### Finding the share of Cd replaced by Mg that gives CdSe (zinc blende) a chosen effective hole mass

The share of Cd replaced by Mg is varied until the effective hole mass of CdSe (zinc blende), calculated with vdW-DF3-opt1 in Quantum ESPRESSO, lies within 0.02 mₑ of 0.50 mₑ. Before these calculations, all structures had been relaxed with HSE06. The choice is limited to 0, 25, 50, 75 and 100 %, since runs are possible only there.

A first run at 0 % yields 0.12 mₑ. Too low at the end of the range: the first run leaves only one side to search. Running 50 % next gives 0.33 mₑ. A straight line through the last two runs reaches the target at about 90 %. The nearest available setting, 100 %, gives 0.51 mₑ. The result is within the tolerance, and no further run is needed.

The table below lists all runs in the order in which they were made.

| share replaced (%) | hole mass (mₑ) |
|---|---|
| 0 | 0.12 |
| 50 | 0.33 |
| 100 | 0.51 |